How the share of Ti replaced by Ta controls the distance to the site's neighbours of Ti10Ga6C (P-31m)

The task is to find the share of Ti replaced by Ta at which Ti10Ga6C (P-31m) has a distance to the site's neighbours of 2.6758 Å, to within 0.0008 Å, using calculations with PBEsol in the unnamed plane-wave code. The set of possible settings is fixed: runs can be made at 0, 3.33, 5 and 10 %, but not at any other value.

At 10 %, where we start, the calculation gives 2.6779 Å. Since the first run already sat at an end of the range and came out too high, the search can only move the other way. 3.33 % gives 2.6738 Å. Fitting a straight line through the last two runs, we expect the target at about 6.6 %, so the next run is at 5 %, the nearest possible setting. It gives 2.6758 Å. The result is within the accepted tolerance, so we can stop.